For PtTe (R-3m), the aim is a mean nearest-neighbour distance of 2.5554 Å, within 0.0080 Å. The question is what share of Te replaced by Se gets there, and r2SCAN+D3(BJ) calculations in VASP answer it. Runs are possible at 0, 12.5, 62.5, 87.5 and 100 %, and at no other settings.

Starting at 62.5 %, the calculation gives 2.4717 Å.
This lies below the target. A second run at 87.5 % is needed to find the direction, and it gives 2.4480 Å.
That move led away from the target. Turning around, a run at 12.5 % yields 2.5600 Å.
That is within the tolerance, so the search ends after three runs.
Interpolated between the calculated points, the setting for exactly 2.5554 Å comes to about 15.1 %.

Here are all of those runs side by side, in the order in which they were carried out.

| share replaced (%) | mean nearest-neighbour distance (Å) |
|---|---|
| 62.5 | 2.4717 |
| 87.5 | 2.4480 |
| 12.5 | 2.5600 |